I wanted one of 13 films that contain aluminium with a band gap of 0.87 eV, within 0.05 eV. The candidates were calculated one by one with PBEsol in VASP. The table below lists the mean nearest-neighbour distance of each candidate, as known from earlier calculations.

| candidate | crystal structure | film | mean nearest-neighbour distance (Å) |
|---|---|---|---|
| ScAlCdAg(110) | F-43m | 4.7 Å | 2.86 |
| AlGa3InAs5(010) | Imm2 | 4.1 Å | 2.42 |
| AlAgO2(010) | Pna2_1 | 6.9 Å | 1.85 |
| Al3In2P5(100) | Imm2 | 6.0 Å | 2.38 |
| MgAl(001) | P2/m | 7.6 Å | 2.89 |
| Al4Co(001) | I4/m | 3.8 Å | 2.50 |
| Sc2AlN3(010) | C2/c | 9.3 Å | 2.03 |
| AlIn2N3(100) | Cmc2_1 | 15.3 Å | 1.97 |
| AlSb(10-10) | wurtzite | 15.1 Å | 2.65 |
| AlN(110) | zinc blende | 12.4 Å | 1.86 |
| Hf2Al3Cu(010) | Cm | 8.6 Å | 2.59 |
| Sc2Al(10-10) | P6_3/mmc | 8.4 Å | 2.83 |
| Al9Rh2(001) | P2_1/c | 4.3 Å | 2.44 |

Earlier results for films that contain aluminium show that a larger mean nearest-neighbour distance mostly goes with a smaller band gap, so that's a useful guide for picking the next candidate. The first calculation is for Al3In2P5(100). It gives 0.48 eV. Too low. Moving to a smaller mean nearest-neighbour distance, the next candidate is Sc2AlN3(010) (2.03 Å), which gives 0.74 eV. Going by a straight line through the last two results, the target sits at roughly 1.85 Å in mean nearest-neighbour distance. Next is AlAgO2(010) (1.85 Å), the closest match left, at 0.89 eV. This one meets the target of 0.87 eV, so the search ends here after three runs.